I have 13 crystals that contain tin to choose from, and I want one with an effective hole mass of 0.801 mₑ within 0.060 mₑ. I compute the effective hole mass for one candidate at a time, with r2SCAN in VASP 6.6.1. Before choosing, I collected the minimum direct gap of each candidate from earlier calculations, as shown in the following table.

| candidate | structure | minimum direct gap (eV) |
|---|---|---|
| Sr2HfSnO6 | Fm-3m | 4.9 |
| TaIrSn | half-Heusler | 1.9 |
| SnP2H5CI3 | Amm2 | 1.5 |
| ZnGe2SnN4 | Cm | 1.1 |
| MgSn2Pb3Te6 | C2/m | 0.8 |
| BaTi2SnO7 | Imma | 1.7 |
| CsSnI3 | cubic perovskite | 0.5 |
| ZrGeSn2O8 | Cmm2 | 2.6 |
| Sc2Sn2Se5 | Cm | 1.2 |
| CsLiSn4Cl10 | I422 | 3.3 |
| BaAl2SnO6 | I-42m | 1.4 |
| Si3SnO8 | Cmmm | 4.3 |
| MgZnSn2O6 | R3 | 2.6 |

For crystals that contain tin, the effective hole mass is mostly larger where the minimum direct gap is larger, according to earlier results. This guided my choice.

Starting with MgZnSn2O6, I get 1.876 mₑ for the effective hole mass. Above target, so the next candidate is CsSnI3, with a smaller minimum direct gap of 0.5 eV. It gives 0.046 mₑ. A straight line through the last two results puts the target at a minimum direct gap of about 1.4 eV. Of the remaining candidates, BaAl2SnO6 comes nearest (1.4 eV), and it gives 1.149 mₑ. Drawing a straight line through the two latest results suggests a minimum direct gap of roughly 1.1 eV. The closest remaining crystal is ZnGe2SnN4, at 1.1 eV, which yields 0.836 mₑ. I therefore ended the search here, since this is the crystal I set out to find.